Calculations with r2SCAN in VASP locate the strain along [1-100] under uniaxial stress that brings the transverse strain of TaSi2 (P6_422) to -0.23 %, within 0.05 %. Values exist only at -3, -1.5, +1.5 and +3 %, with no intermediate settings.

Run one, at +3 %, gives -0.45 %.

With the current value too low, the search moves to +1.5 %, because a crystal that is stretched in one direction usually shrinks across it. This setting gives -0.23 %.

This meets the target within the tolerance and concludes the search.